Searching among bismuth-doped crystals for a chosen change in volume per atom

The search here runs through 10 bismuth-doped crystals, looking for a change in volume per atom of 0.63 % within 0.10 %. Each candidate is calculated in turn with PBE, using the unnamed code. Previous calculations supply the distance to the site's neighbours for all of the candidates, collected here.

<table>
<tr><th>candidate</th><th>crystal structure</th><th>defect</th><th>mean distance to neighbours (Å)</th></tr>
<tr><td>FeSb3</td><td>Im-3</td><td>Bi-doped, cell of 32 atoms</td><td>2.620</td></tr>
<tr><td>K5Te3</td><td>I4/m</td><td>Bi-doped, cell of 32 atoms</td><td>3.865</td></tr>
<tr><td>SiGe3</td><td>R-3m</td><td>Bi-doped, +1% biaxial strain in the (0001) plane, cell of 32 atoms</td><td>2.721</td></tr>
<tr><td>HfSiN2O</td><td>P2_1</td><td>Bi-doped, cell of 30 atoms</td><td>2.202</td></tr>
<tr><td>BeCdTeSe</td><td>P3m1</td><td>Bi-doped, cell of 36 atoms</td><td>2.452</td></tr>
<tr><td>Ta2Nb3C5</td><td>R-3m</td><td>Bi-doped, cell of 40 atoms</td><td>2.366</td></tr>
<tr><td>GaSn</td><td>I-4m2</td><td>Bi-doped, cell of 32 atoms</td><td>3.048</td></tr>
<tr><td>ZrCo6Ge6</td><td>P6/mmm</td><td>Bi-doped, cell of 39 atoms</td><td>2.577</td></tr>
<tr><td>CdPbTe2</td><td>R-3m</td><td>Bi-doped, cell of 28 atoms</td><td>3.201</td></tr>
<tr><td>TiCoSi</td><td>P-62m</td><td>Bi-doped, cell of 27 atoms</td><td>2.707</td></tr>
</table>

Guided by earlier results for bismuth-doped crystals, the search relies on the finding that those with a larger distance to the site's neighbours mostly show a smaller change in volume per atom. A calculation for Bi-doped BeCdTeSe opens the search and yields 1.48 %. Too high, then. Next is Bi-doped SiGe3, whose distance to the site's neighbours of 2.721 Å is larger, and it yields 1.43 %. Above the target, then. Next in line is Bi-doped GaSn, chosen for its larger distance to the site's neighbours of 3.048 Å, and it gives 0.66 %. This is the crystal the search was looking for, found after three runs.